**The lattice parameter a of V (bcc) as a function of share of V replaced by Zr: search for the target value**

At which share of V replaced by Zr does the lattice parameter a of V (bcc) come to 3.4446 Å, within 0.0300 Å? This is answered by SevenNet-0 calculations carried out in SevenNet. Results can be obtained at 0, 25, 50, 75 and 100 % and at no intermediate or additional settings.

A first run is made at 0 %, giving 2.9989 Å. With the end of the range already tried and found too low, the remaining settings all lay on one side. Of these, 25 % was chosen next. It gave 3.1598 Å. A linear estimate from the last two runs puts the target near 69 %. At 75 %, the closest setting available, 3.4576 Å is obtained. Since the target is reached within the tolerance, the search is complete.